Goal: find the biaxial strain in the (0001) plane at which the mean nearest-neighbour distance of V4AlC3 (P6_3/mmc) reaches 2.1658 Å, within 0.0020 Å. We run PBE calculations in GPAW 26.7.0. We can run the calculations only at 0, +1.5, +3 and +4.5 %.

At 0 % the calculation returns 2.1264 Å. The value so far is too low. Since stretching a crystal usually moves its atoms apart, the next run moves to +3 %, which gives 2.1516 Å. A straight line through the last two runs reaches the target at about +4.7 %. The nearest available setting is +4.5 %, and it gives 2.1644 Å. The result falls within the tolerance, and the search ends.